Dependence of the minimum direct gap of GeBi2Sb2Te7 (P-3m1) on biaxial strain in the (0001) plane, with a search for a set value

The question addressed here is at which biaxial strain in the (0001) plane the minimum direct gap of GeBi2Sb2Te7 (P-3m1) equals 0.443 eV to within 0.010 eV. Calculations with GLLB-SC in GPAW 26.7.0 are used to answer it. Structural relaxation preceded the calculations and was carried out with rev-vdW-DF2. The available runs are restricted to the settings 0, +1, +2 and +3 %.

A first calculation at 0 % gives 0.605 eV. Because the initial run was made at the extreme setting and its value was too high, the search could continue in one direction only. At +1 % the value is 0.539 eV. A straight line through the last two runs reaches the target at about +2.5 %. The nearest available setting is +2 %, which gives 0.477 eV. Drawing a straight line through the two most recent results gives about +2.5 % for the target. The run at +3 %, the nearest available setting, gives 0.422 eV. No setting meets the tolerance. The target of 0.443 eV lies between the results for the neighbouring settings +2 % and +3 %, but neither is close enough. The nearer of the two is +3 %, with 0.422 eV. Linear interpolation between the two results reaches the target at about +2.6 %.